Pressure as a means of setting the density of Ba2FePbO6 (Fm-3m)

Using the unnamed code and r2SCAN, a series of runs was performed on Ba2FePbO6 (Fm-3m) to locate the pressure at which its density equals 8.16 g/cm³ within 0.03 g/cm³. The setting may take the values 0, 3, 6, 9 and 12 GPa and no others.

The value obtained at 6 GPa, the starting point, is 7.89 g/cm³.

The result up to this point is too low. Given that pressure raises the density, the setting 12 GPa is taken next, and it gives 8.16 g/cm³. The tolerance is satisfied with this run, which concludes the search after two runs.